Finding a crystal with a required minimum direct gap among crystals of space group I4/mmm that contain oxygen

The task is to find, among 16 crystals of space group I4/mmm that contain oxygen, a crystal whose minimum direct gap is 0.698 eV, allowing a deviation of 0.100 eV. We calculate the candidates one after another with LDA in SIESTA.

Earlier calculations have already given the formation energy of every candidate. These values are collected in the following table.

| candidate | formation energy (eV/atom) |
|---|---|
| Li2Nb2PbO7 | −2.7123 |
| HfSn2O6 | −2.4991 |
| Ba3Sc2O5F2 | −3.8851 |
| HfTi2O6 | −3.5350 |
| Ba3Zr2O7 | −3.6928 |
| Sr4As2O | −1.8911 |
| Ba3In2O5F2 | −2.9316 |
| Li4WO4 | −2.1939 |
| Ca3Ga2Cl2O5 | −2.8024 |
| Cu4WO4 | −1.0059 |
| Ba4As2O | −1.7622 |
| Ag4WO4 | −0.8732 |
| Ba3SeO2 | −2.4923 |
| Ba3SO2 | −2.6348 |
| Ba3Y2O5F2 | −3.7733 |
| SrLi2Nb2O7 | −3.1213 |

Within crystals of space group I4/mmm that contain oxygen, earlier results show that the minimum direct gap is mostly smaller when the formation energy is higher. This observation guides the choice that follows.

For the first run we choose Li2Nb2PbO7, and obtain 2.086 eV. Because this is too high, the next run is for Ba4As2O, a crystal with a higher formation energy (−1.7622 eV/atom). It yields 0.643 eV. This is the crystal we were looking for, and the search ends here after two runs.